At which biaxial strain in the (0001) plane does Si3N4 (P31c) have a density of 3.12 g/cm³? A deviation of up to 0.01 g/cm³ is accepted. The search uses PBE calculations run in VASP 6.6.1. Only the settings -2.4, -1.2, 0, +1.2 and +2.4 % are available for runs.

The search starts at -1.2 %. The result is 3.17 g/cm³. The current value is too high. It is known that stretching a crystal usually lowers its density. The next setting is chosen on that basis. The run uses +1.2 %. It gives 3.06 g/cm³. A linear estimate from the last two runs gives about -0.1 %. The closest setting available is 0 %. The run there gives 3.12 g/cm³. The condition is fulfilled. No further runs are needed.